# Finding the strain along [010] under uniaxial stress that gives Mg3Zn2CdO6 (Cm) a target volume per atom

At which strain along [010] under uniaxial stress does the volume per atom of Mg3Zn2CdO6 (Cm) come to 12.575 Å³, within 0.010 Å³? Calculations with PBEsol in VASP answer the question. The data set contains runs at -3, -1.5, 0, +1.5 and +3 % only.

Starting at −3 %, the calculation gives 12.402 Å³. Because the value is too low and stretching a crystal usually gives it more volume, the search chooses 0 % next. That run returns 12.523 Å³.

A straight line through the last two runs reaches the target at about +1.3 %. The nearest available setting is +1.5 %, which gives 12.569 Å³. The target, 12.575 Å³, is reached within the tolerance, and the search stops.